Tuning the minimum direct gap of ScAlN2 (P4/mmm) by shear strain between [100] and [001]

We search for the shear strain between [100] and [001] that brings the minimum direct gap of ScAlN2 (P4/mmm) to 0.63 eV ± 0.01 eV, using optB86b-vdW in VASP. Runs are restricted to 0, +1.5, +3 and +4.5 %, with no intermediate settings possible.

Starting from +1.5 % gives 0.66 eV. The value is too high, but a single point gives no direction. At +3 % the result is 0.61 eV. Between the neighbouring settings +1.5 % and +3 %, the result crosses 0.63 eV, but neither setting lands within the tolerance. The nearest result is 0.61 eV, at +3 %. Interpolating linearly between the two gives about +2.4 % for the target.